Question for this entry: at which strain along [0001] under uniaxial stress does the density of Sr3ReH7 (P6_3/mmc) come to 4.63 g/cm³ (within 0.01 g/cm³)? I answer it with PBEsol runs in GPAW. My runs have to be done at one of -3, -1.5, 0, +1.5 and +3 %.

Run 1 at 0 %: 4.60 g/cm³.

Result is too low. From physics, stretching a crystal usually lowers its density. Next I ran -3 %, and it gave 4.66 g/cm³.

The linear estimate from the last two runs is about -1.5 %. I used -1.5 %, the closest setting, and got 4.63 g/cm³.

Good enough: the result is within tolerance, and I made three runs in total.